This search looked for the biaxial strain in the (111) plane that brought the Fermi velocity of Ni2AgSn (Heusler) to 6.07 ×10⁵ m/s, within 0.01 ×10⁵ m/s, using optB88-vdW calculations in CP2K. Before these calculations, all structures were relaxed with PBE. No runs were possible at settings other than 0, +0.8, +1.6 and +2.4 %.

The starting point was +2.4 %, where the value came out as 5.99 ×10⁵ m/s.

The value from the first run, made at the edge of the available settings, was too low. This left settings on one side only. +1.6 % came next and gave 6.07 ×10⁵ m/s.

That value was close enough to 6.07 ×10⁵ m/s, and the search stopped there, having taken two runs.